This report covers a search for the biaxial strain in the (001) plane that gives SiGeN2O (Cm) a volume per atom of 12.57 Å³ within 0.04 Å³, based on SCAN calculations in VASP 6.6.1. Runs can only be made at the following settings: -3.6, -2.4, -1.2 and 0 %.

The initial calculation is made at 0 % and returns 12.88 Å³. The result so far is too high, and stretching a crystal usually gives it more volume. On that basis the search continues with -2.4 %, which returns 12.43 Å³.

A straight line through the last two runs reaches the target at about -1.7 %. The nearest available setting, -1.2 %, gives 12.65 Å³. Neither -2.4 % nor -1.2 % gives a result within tolerance, although the target of 12.57 Å³ lies between them and no setting exists in between. The better of the two is -1.2 %, at 12.65 Å³. A linear estimate places the target at approximately -1.6 %.

The following table records each of the runs above in the sequence in which they were made.

| strain (%) | volume per atom (Å³) |
|---|---|
| 0 | 12.88 |
| -2.4 | 12.43 |
| -1.2 | 12.65 |